On the pressure at which Na5LiSe6 (P-62m) attains a set lattice parameter a

For Na5LiSe6 (P-62m), the pressure is varied until the lattice parameter a equals 7.5858 Å within 0.0200 Å. All runs use PBEsol in GPAW. Only the settings 0, 1.5, 3, 4.5 and 6 GPa can be used for runs.

A first run at 0 GPa gives 7.8410 Å. So far the result is too high. It is known that pressure usually shortens the lattice parameters. The next setting was therefore 3 GPa, which gave 7.5802 Å. With this, the target of 7.5858 Å is matched within the tolerance. The search ends here. Interpolation between runs puts exactly 7.5858 Å at about 2.94 GPa.